We searched 12 crystals of space group R3m for one with a minimum optical phonon frequency of 115.42 cm⁻¹, within 7.00 cm⁻¹, computing the minimum optical phonon frequency of each candidate in turn with PBE in VASP. Earlier calculations give the volume per atom of each candidate, listed below.

```
candidate  volume per atom (Å³)
GaInP2                     23.6
In5SbAsP3                  29.0
BaYbPBr                    32.1
MgScGaO4                   11.6
AlIn4As5                   28.3
Ge4Sn                      26.3
Sc2AlGaN4                  10.3
PbTiO3                     12.9
In2CS                      21.6
ScAlO3                     10.6
Ga4As3P                    23.0
B2PN                        8.9
```

Among crystals of space group R3m, a larger volume per atom has mostly gone with a lower minimum optical phonon frequency in earlier results, and this guides which candidate to try. The search began with ScAlO3, with a result of 199.06 cm⁻¹. The value is above the target, and the next candidate therefore has a larger volume per atom. For In2CS, with 21.6 Å³, the result is 66.30 cm⁻¹. This is too low, so we turned to a crystal with a smaller volume per atom: PbTiO3, whose volume per atom is 12.9 Å³, gives 60.71 cm⁻¹. The result for PbTiO3 moved away from the target, against the rule of thumb, so the volume per atom is clearly not all that counts. We continued the search nonetheless. Since the result is too low, we chose MgScGaO4, whose volume per atom is smaller at 11.6 Å³, and obtained 118.16 cm⁻¹. This lies within the tolerance around the target of 115.42 cm⁻¹, so this crystal is the one sought, found after four runs.